This memo describes a search among 11 crystals that contain lead for one with an elastic constant C12 of 15.2 GPa, within 3.0 GPa. Candidates are calculated one by one with PET-MAD-S 1.6 in UPET.

The following table summarises the volume per atom of the candidates, taken from earlier calculations.

```
candidate            volume per atom (Å³)
Li3Pb (Fm-3m)                      18.444
Mg2Pb (CdI2 type)                  25.046
LiPb (CsCl type)                   22.278
KNaPbN2 (P-4m2)                    20.935
Na2SrPbS4 (I-42m)                  26.135
BeAg2PbS4 (I-42m)                  21.971
Zr10AlGaPb6 (P-31m)                22.298
GePb3Se4 (Pm-3m)                   28.067
Ge5PbC6 (P3m1)                     12.936
PbS (zinc blende)                  36.048
PdPtPbSb (P3m1)                    21.514
```

For crystals that contain lead, earlier results indicate that the elastic constant C12 is mostly lower where the volume per atom is larger. This trend is used to select the next candidate.

The search begins with Mg2Pb. Its elastic constant C12 is calculated as 26.7 GPa.

To lower the result, the next crystal has a larger volume per atom: GePb3Se4, at 28.067 Å³. Its calculation gives 15.3 GPa.

This is the crystal that was sought, and the search ends.